The target is an electron affinity of 3.30 eV, within 0.20 eV, and the candidates are 15 single layers. Calculations with HSE06 in Quantum ESPRESSO are run for one candidate after another. The calculations start from structures that were relaxed earlier with PBEsol. Previous calculations have determined the band gap of each candidate. These values are collected in the table below.

```json
[
  {"candidate": "CaMg2I6", "band gap (eV)": 4.607},
  {"candidate": "MnCdCl4", "band gap (eV)": 4.425},
  {"candidate": "AuBr", "band gap (eV)": 1.234},
  {"candidate": "Cs2O", "band gap (eV)": 1.437},
  {"candidate": "MgI2", "band gap (eV)": 4.878},
  {"candidate": "MnCdBr2Cl2", "band gap (eV)": 4.093},
  {"candidate": "BePS3", "band gap (eV)": 3.095},
  {"candidate": "NbRhS4", "band gap (eV)": 0.901},
  {"candidate": "ScFeCl6", "band gap (eV)": 3.115},
  {"candidate": "CrBr2Cl", "band gap (eV)": 3.233},
  {"candidate": "BP", "band gap (eV)": 1.341},
  {"candidate": "ZrHf2S6", "band gap (eV)": 1.761},
  {"candidate": "AlBN2", "band gap (eV)": 4.529},
  {"candidate": "TaRhS4", "band gap (eV)": 0.887},
  {"candidate": "AgCl", "band gap (eV)": 3.271}
]
```

The choice of candidates is guided by earlier results for single layers: there, a larger band gap mostly comes with a smaller electron affinity. The first calculation is for BP. Its electron affinity comes out as 4.07 eV. Because the value is too high, the search turns to ZrHf2S6, which has a larger band gap (1.761 eV). The calculation gives 5.14 eV. The value for ZrHf2S6 went in the wrong direction, despite what the band gap suggested. The band gap alone does not fix the result, so the search carries on. To bring the value down, the next candidate should have a larger band gap. The choice is AgCl, at 3.271 eV, which gives 4.53 eV. The last result exceeds the target, so MnCdCl4 is calculated next, with a larger band gap of 4.425 eV. It gives 3.40 eV. This crystal is the one that was looked for, so the search ends here.